There are 11 crystals that contain selenium to choose from, and the goal is a minimum direct gap of 2.70 eV within 0.10 eV. Candidates are calculated in turn with HSE06 in VASP. These runs start from structures that had already been relaxed with LDA. Here is the mean atomic mass for all candidates, which was known beforehand.

```
candidate	structure	mean atomic mass (u)
GeSe	rock salt	76
GeSe2	P3_221	77
NaAlSeS	R3m	40
ZnCdSe2	P-4m2	84
Sc2GeTe2Se2	Imm2	82
Mg3Te2Se	P3m1	68
Ge4Te2SeS	C2/m	82
Na2Au2TeSe	P4mm	108
ZnSe	zinc blende	72
Cd2TeSe	P3m1	108
Mg4Se3S	R3m	46
```

Among crystals that contain selenium, a higher mean atomic mass has mostly gone with a smaller minimum direct gap in earlier results, so the next candidate is chosen accordingly.

The search begins with ZnCdSe2, which gives 2.04 eV. To bring the value up, the next candidate has a lower mean atomic mass: ZnSe (72 u). The result is 2.70 eV. That is within the tolerance, so this crystal is the one being looked for.